Using GPAW with PBE0@PBE, candidates from 10 crystals of two elements are calculated one by one until the minimum direct gap matches 2.135 eV within 0.200 eV. Structures were not relaxed with the method used here but earlier, with PBEsol. For every candidate, the mean atomic mass is already available:

| candidate | structure | mean atomic mass (u) |
|---|---|---|
| AlN | NiAs type | 20.49 |
| AuCl | I4_1/amd | 116.21 |
| NaBr | rock salt | 51.45 |
| ZrO2 | I4_1/amd | 41.07 |
| LiI | wurtzite | 66.92 |
| CO2 | P4_32_12 | 14.67 |
| ZrSe2 | P2_1/c | 83.06 |
| SiGe | P-3m1 | 50.36 |
| AlN | wurtzite | 20.49 |
| ZnO | wurtzite | 40.69 |

Earlier results for crystals of two elements show that those with a higher mean atomic mass mostly have a smaller minimum direct gap, and this guides the choice.

1. We start with NaBr. Its minimum direct gap comes out as 6.112 eV.
2. The result is too high, so the search moves to a higher mean atomic mass. For ZrSe2, with 83.06 u, the value is 2.131 eV.

The search among the candidates therefore ends with this crystal, whose result lies within the tolerance.